Here 10 crystals that contain boron are checked one at a time for a band gap of 4.082 eV, to within 0.200 eV, using HSE06@PBE in GPAW. All structures had been relaxed with PBE before these calculations.

The mean atomic mass of each candidate is known in advance and listed here.

```
candidate     structure  mean atomic mass (u)
SnPbB12          P4/mmm                  32.5
B6Sb5N             P31m                  57.3
BAs         zinc blende                  42.9
BN             wurtzite                  12.4
KBH4              F-43m                   9.0
CaLi4B2O6          Pnnm                  14.3
AlB4Sb5            Imm2                  67.9
Ba3BAsO3       P6_3/mmc                  68.2
Al3BSbAs2P         Amm2                  49.3
Al5BP6               Cm                  27.6
```

The choice is guided by earlier results for crystals that contain boron. There, crystals with a higher mean atomic mass mostly had a smaller band gap.

The search opens with Al5BP6, whose band gap is 1.841 eV. The result is too low. We move to KBH4, whose mean atomic mass is lower at 9.0 u, and get 7.454 eV. By a linear estimate, the target needs a mean atomic mass of about 20.2 u. Among the remaining crystals, CaLi4B2O6 is closest at 14.3 u. Its result is 6.512 eV. After three runs, nothing fits. Judging from the results and the search rule, the mean atomic mass we need should lie between 14.3 u and 27.6 u, and no candidate left to try has a value there. Nearest was Al5BP6, with 1.841 eV.